Calculations in VASP with PBEsol give the transverse speed of sound of one candidate at a time. The search covers 12 crystals of space group Pm-3m that contain nitrogen. The target is 4.17 km/s, within 0.10 km/s.

We already have the mean atomic mass for all candidates:

\begin{tabular}{lr}
\hline
candidate & mean atomic mass (u) \\
\hline
Cr3InN & 57 \\
Sr3BiN & 97 \\
TiAl3N4 & 23 \\
Ca3PN & 33 \\
TiGa3N4 & 39 \\
CdNi3N & 60 \\
Ca3GeN & 41 \\
Zr4C3N & 52 \\
Ba3PN & 91 \\
Sr3PN & 62 \\
Al4P3N & 27 \\
Ca3SbN & 51 \\
\hline
\end{tabular}

The choice is guided by earlier results. In crystals of space group Pm-3m that contain nitrogen, a higher mean atomic mass mostly comes with a lower transverse speed of sound.

The search begins with Ca3GeN. It gives 3.57 km/s. The value is below the target. Next is Al4P3N, with a lower mean atomic mass of 27 u. It gives 4.82 km/s. The linear estimate is a mean atomic mass of about 34 u. Nearest among the rest is Ca3PN, with 33 u. Its result is 4.59 km/s. By a straight line through the last two points, the target needs a mean atomic mass near 44 u. TiGa3N4 is closest, at 39 u, and gives 4.11 km/s. The result matches 4.17 km/s within the tolerance. The search among the crystals stops here.